The task was to find, by calculation with LDA in SIESTA 5.4.2, the pressure at which MgSnO2 (P4mm) has a lattice parameter a of 3.7967 Å within 0.0020 Å. Keep in mind that we can run it at 0, 2, 4 and 8 GPa, and at no other setting.

I started at 0 GPa, which gave 3.8263 Å.
Up to now the value is too high. It is known that pressure usually shortens the lattice parameters. Following that, the search moves on to 2 GPa, where the result is 3.8091 Å.
A linear estimate from the last two runs gives about 3.4 GPa. The next run was therefore at 4 GPa, the nearest available setting, with a result of 3.7961 Å.
That meets the target within the tolerance, so there was no need to go further. In all, the search used three runs.